### Finding the biaxial strain in the (110) plane that gives AlN (rock salt) a chosen volume per atom

The question here is at which biaxial strain in the (110) plane the volume per atom of AlN (rock salt) reaches 8.047 Å³, within 0.030 Å³. We answer it with r2SCAN calculations in GPAW 26.7.0. The settings we can run are -4.5, -3, -1.5 and 0 %, and those are the only ones available to us.

The first run is at -3 %, and it gives 7.855 Å³. Here the physics tells us where to go: stretching a crystal usually gives it more volume. Our value is too low, so we step to -1.5 % and get 8.060 Å³. This result is close enough to the target of 8.047 Å³, which ends the search.